Using GPAW 26.7.0 with PBE+D3(BJ), a series of runs for SiPbP2 (P3m1) was made to locate the pressure that gives a volume per atom of 21.240 Å³ to within 0.200 Å³. Runs are restricted to 0, 2, 4 and 8 GPa.

The search begins at 4 GPa, where the result is 22.989 Å³. Given that pressure lowers the volume per atom, and that the value so far is too high, the next setting is 8 GPa. It gives 21.235 Å³. The result meets the target of 21.240 Å³ within the tolerance, which ends the search.